For CaZrNi4Ge4 (C2/m), the aim is to find the biaxial strain in the (100) plane at which the volume per atom comes to 15.721 Å³, within 0.010 Å³, using PET-OMat-S calculations in UPET. Within this work, runs are possible at -1, -0.5, 0, +0.5 and +1 % and at no other settings.

A first run is made at −0.5 % and gives 15.641 Å³. It is known that stretching a crystal usually gives it more volume. With the present value too low, the next run therefore uses 0 %, which yields 15.717 Å³. Since this result is close enough to the target of 15.721 Å³, the search ends.